We look for the pressure that brings the maximum atomic spin moment of BaSrCoNiO5 (Pmmm) to 2.316 μB, with a tolerance of 0.006 μB. Each run uses PBE in VASP. You can run the calculation only at 0, 2, 4, 6 and 8 GPa.

Run one uses 6 GPa and returns 2.255 μB.

Too low, and with only one point you cannot tell the direction. The next run, at 2 GPa, gives 2.319 μB.

That meets the target within the tolerance. The search ends here, after two runs.